To establish the biaxial strain in the (0001) plane that gives TaN (P-62m) a density of 14.1 g/cm³ (tolerance 0.1 g/cm³), a series of PBEsol calculations was performed with GPAW 26.7.0. Runs are available at -3, -1.5, 0, +1.5 and +3 % and at no other settings.

The first calculation, at 0 %, gave 14.4 g/cm³. It is known that stretching a crystal usually lowers its density. With the current value too high, the search moved to +3 %, where the result was 13.8 g/cm³. A linear estimate based on the last two runs places the target near +1.5 %. We therefore calculated at +1.5 %, the closest available setting, and obtained 14.1 g/cm³. With this value inside the tolerance, the search was concluded.

All of the runs discussed so far are collected in the following table, in the sequence in which they were performed.

| strain (%) | density (g/cm³) |
|---|---|
| 0 | 14.4 |
| 3 | 13.8 |
| 1.5 | 14.1 |